It is to be determined at which biaxial strain in the (001) plane the volume per atom of CaCl2 (fluorite) reaches 24.65 Å³, within 0.06 Å³. This is answered by calculations with PBEsol in Quantum ESPRESSO. No setting other than 0, +1, +2 and +3 % can be used in a run.

The first run is made at 0 % and gives 24.22 Å³. Because stretching a crystal usually gives it more volume and the current value is too low, +1 % is chosen for the next run. It yields 24.62 Å³. The target is thereby met within the tolerance, so no further runs are made.